Films with (110) faces with a given electron affinity

This entry searches 14 films with (110) faces for an electron affinity of 3.72 eV within 0.10 eV. Each candidate is calculated in turn with HSE06 in VASP. The crystal structures were relaxed beforehand with PBE. Known band gap of the candidates, from earlier calculations:

```
candidate	crystal structure	film	band gap (eV)
InAs(110)	zinc blende	4.4 Å	2.21
BeSiN2(110)	I-42d	10.1 Å	3.73
CsI(110)	CsCl type	9.9 Å	4.19
In2SbN(110)	–	9 Å, N at the surface	0.15
CdSe(110)	zinc blende	10.9 Å	2.09
PbSe(110)	rock salt	4.4 Å	2.21
GaP(110)	zinc blende	5.8 Å	1.12
PbS(110)	rock salt	4.2 Å	2.49
Ge2N2O(110)	Imm2	5.9 Å	2.64
InP(110)	–	8 Å, P at the surface	1.93
CdO(110)	zinc blende	5.5 Å	1.94
ZrO2(110)	I4_1/amd	7.1 Å	4.79
CdTe(110)	zinc blende	9.3 Å	2.12
MgO(110)	–	10 Å, Mg at the surface	3.43
```

Earlier results for films with (110) faces show that those with a larger band gap mostly have a smaller electron affinity. This trend guides the choice of candidates, and it applies only to films with (110) faces.

1. First candidate: MgO(110), giving 2.31 eV.
2. This is too low, so a crystal with a smaller band gap is next: InP(110), with 1.93 eV. It gives 3.71 eV.

The value lies within the tolerance, so this crystal is the answer to the search.